For ZrMoTeSe3 (P3m1), we search for the biaxial strain in the (0001) plane that yields a density of states near the Fermi level of 0.44 states/eV per atom, allowing a deviation of 0.01 states/eV per atom. Each trial is a calculation with LDA in GPAW. Before these calculations, the crystal structures had been relaxed with a different method, namely r2SCAN+rVV10. For this question we are restricted to runs at -2.4, -1.6, -0.8 and 0 %.

The first run, at 0 %, gives 0.42 states/eV per atom. With the first setting at the end of the range giving a value that is too low, there is only one direction left in which to look. The search therefore continues with −0.8 %, which yields 0.44 states/eV per atom. This meets the target of 0.44 states/eV per atom within the tolerance, and so the search is finished.